## Which strain along [010] under uniaxial stress brings the mean nearest-neighbour distance of Si3Ge2 (C2/m) to a set value

The task is to find the strain along [010] under uniaxial stress at which the mean nearest-neighbour distance of Si3Ge2 (C2/m) reaches 2.364 Å, within 0.001 Å. We answer it with Tersoff calculations in LAMMPS. Calculations are available only at -3, -2, -1 and 0 %, so the answer has to be chosen from among these settings.

The first run, at -1 %, gives 2.370 Å. We know that stretching a crystal usually moves its atoms apart. With the value so far too high, this tells us to continue with -3 %, and that run yields 2.364 Å. That is close enough to the target, and the search is complete after two runs.